**Adjusting the pressure to set the volume per atom of LaAl3Au (I4mm)**

Using r2SCAN+rVV10 in VASP 6.6.1, we look for the pressure that gives LaAl3Au (I4mm) a volume per atom of 20.0 Å³, within 0.1 Å³. We are restricted to the settings 0, 1.5, 3 and 6 GPa, since these are the only ones for which calculations can be run.

We begin at 0 GPa and obtain 20.6 Å³. It helps here to recall that pressure lowers the volume per atom. The value obtained so far is too high, so the next run uses 1.5 GPa, on the side this indicates, and yields 20.3 Å³. The last two runs, joined by a straight line, point to roughly 3.0 GPa. At 3 GPa, the nearest available setting, the result is 20.0 Å³. This lies within the tolerance of the target, so the search ends after three runs.